Among 10 crystals that contain iron, one with a density of 7.9 g/cm³ is sought. The tolerance is 0.1 g/cm³. Calculations use SevenNet-l3i5 in SevenNet and cover one candidate per run. For each candidate, the mean atomic mass is already known. It is given below.

| candidate | mean atomic mass (u) |
|---|---|
| AlFeCo2 (Heusler) | 50.2 |
| V6FeNi (Pm-3) | 52.5 |
| FeCu2MoSb2 (P4mm) | 87.1 |
| MnCr4FeB4 (P4/m) | 36.2 |
| MnFePd6 (Fm-3m) | 93.7 |
| InFe6Si (R-3m) | 59.7 |
| MnFe2Co8Ni (Cmm2) | 58.1 |
| GdFeCoGe2 (I-4m2) | 83.5 |
| Mn3FeAs4 (Pm) | 65.0 |
| MnAlGaFeF10 (Cm) | 28.4 |

For crystals that contain iron, earlier results link the mean atomic mass to the density. A higher mean atomic mass mostly means a higher density. Candidates are chosen accordingly. Run 1: FeCu2MoSb2. Result: 8.7 g/cm³. Too high. The next pick is GdFeCoGe2, whose mean atomic mass is lower, at 83.5 u. It gives 8.5 g/cm³. The last result is too high. A crystal with a lower mean atomic mass is next. This is InFe6Si, with a mean atomic mass of 59.7 u. It gives 7.9 g/cm³. This crystal is the one sought. The search ends after three runs.